This example searches 12 crystals of space group I-4 for an effective hole mass of 0.249 mₑ, within 0.040 mₑ. Using GPAW with r2SCAN, we calculate the candidates one by one.

Earlier calculations already give the minimum direct gap of each candidate, as listed in the table below.

| candidate | minimum direct gap (eV) |
|---|---|
| Zn4HgTe5 | 1.30 |
| Li2ZnSnS4 | 2.71 |
| Zr2SiGeO8 | 4.83 |
| Mg4HgTe5 | 2.24 |
| AlInCdTe4 | 1.81 |
| GaInCdSe4 | 1.65 |
| ScAlCdTe4 | 1.86 |
| MgZnSi2As4 | 1.49 |
| AlTlCdTe4 | 0.91 |
| Ga4InAs5 | 0.74 |
| AlGaCdTe4 | 2.07 |
| ZnGa2Se4 | 2.04 |

Earlier results for crystals of space group I-4 show that those with a larger minimum direct gap mostly have a larger effective hole mass, and this guides the choice of candidates. The search starts with AlInCdTe4, which gives 0.310 mₑ. This is too high, so a crystal with a smaller minimum direct gap comes next: GaInCdSe4, with 1.65 eV. It gives 0.343 mₑ. With GaInCdSe4, the value moved away from the target rather than towards it. The minimum direct gap alone does not decide the outcome, so the search goes on. Result too high. Next candidate MgZnSi2As4, minimum direct gap 1.49 eV, smaller than before. Result 0.226 mₑ. This crystal therefore meets the target, and the search stops after three runs.